My aim was to find a crystal among 10 crystals that contain selenium with a minimum direct gap of 1.09 eV, allowing a deviation of 0.04 eV. Each candidate was calculated separately with PBE+D3(BJ) in GPAW. The table below lists the volume per atom of each candidate, taken from earlier calculations.

| candidate | structure | volume per atom (Å³) |
|---|---|---|
| HgPbTeSe | P6_3mc | 35.0 |
| WTeSe | R3m | 21.9 |
| ZrHfSeS3 | Cm | 22.4 |
| W4SeS7 | R3m | 17.7 |
| Sn4TeSe4S3 | P3m1 | 25.1 |
| HfPtSe3S | Cm | 21.8 |
| Se5O | C2 | 23.1 |
| ZrSeS | P2_1/m | 23.1 |
| Na2Cd3Se4 | P-43m | 27.7 |
| YGaSe3 | P3m1 | 26.1 |

Among crystals that contain selenium, a larger volume per atom mostly goes with a smaller minimum direct gap, according to earlier results. This helped me decide which candidate to try. I began the search with YGaSe3 and obtained 0.34 eV. The value was too low. I therefore picked W4SeS7, with a smaller volume per atom of 17.7 Å³, and got 1.60 eV. From a linear estimate based on the last two results, the target should lie near a volume per atom of 21.1 Å³. The closest remaining candidate was HfPtSe3S, at 21.8 Å³, which gave 0.96 eV. In the end, the search gave no crystal in the range I needed. My results and the search rule placed the wanted volume per atom between 17.7 Å³ and 21.8 Å³, and none of the candidates still open to me has a value there. The nearest result I obtained belongs to HfPtSe3S, with 0.96 eV.